Among 11 crystals of space group C2/m, a crystal is sought whose volume per atom is 26.823 Å³, to within 0.600 Å³. For this purpose the volume per atom is calculated candidate by candidate with PET-MAD-S 1.6 using UPET. The table below lists the known mean atomic mass of each candidate.

| candidate | mean atomic mass (u) |
|---|---|
| Cd2TeSe | 107.85 |
| Mg3Te2Se | 67.85 |
| Zr5TiN6 | 49.00 |
| Zr2TiSnS8 | 50.46 |
| YAl2GaN4 | 33.58 |
| Ca2As2O7 | 31.09 |
| TiTa4WC6 | 85.63 |
| Sn6Te2Se3S | 103.04 |
| CdHg4Te3Se2 | 145.55 |
| HfW3N4 | 98.25 |
| Sc2Si2O7 | 23.46 |

Earlier results for crystals of space group C2/m show that those with a higher mean atomic mass mostly have a larger volume per atom. This is used to guide the choice of candidates.

The search begins with Cd2TeSe, and its volume per atom is found to be 25.723 Å³.

A crystal with a higher mean atomic mass is needed because the last value is too low. The choice falls on CdHg4Te3Se2 (mean atomic mass 145.55 u), which gives 26.646 Å³.

Since this value lies within the tolerance, the crystal is identified as the one that was sought, two runs having been made in all.